At which share of F replaced by Cl does the volume per atom of BiF3 (ReO3 type) reach 32.47 Å³, within 0.80 Å³? We answer this with PBEsol calculations in VASP 6.6.1. Runs can be performed at 0, 33.3, 66.7, 83.3 and 100 %, but not at any intermediate setting.

Our first run is at 100 % and gives 38.55 Å³.
Starting from an extreme setting, the first result came out too high. This leaves the settings on one side only, and the next run, with 66.7 %, yields 32.45 Å³.
This lies within the tolerance, which completes the search.